The search covers 9 crystals of space group Cm, with a target band gap of 1.28 eV and a tolerance of 0.04 eV. The band gap of one candidate at a time is calculated with HSE06@PBE in GPAW. Prior to these calculations, the structures were relaxed with r2SCAN. Known values of mean atomic mass for all candidates are given below.

```
candidate	mean atomic mass (u)
AlInP2	50.94
Tl3AsSeS2	118.74
Al3Ga3SbAs5	65.54
Si4GeC5	24.50
Si4SnC5	29.11
Cd3SeS2	80.05
Si4PbC5	37.96
Ta2Nb4Se15	91.34
Zn6Se5S	68.27
```

As a guide, earlier data on crystals of space group Cm show that the band gap is mostly smaller for those whose mean atomic mass is higher.

1. The search starts with Ta2Nb4Se15, which gives 0.72 eV.
2. The result is too low. The next candidate, Al3Ga3SbAs5, has a lower mean atomic mass (65.54 u) and gives 1.27 eV.

This crystal therefore meets the criterion, and the search stops after two runs.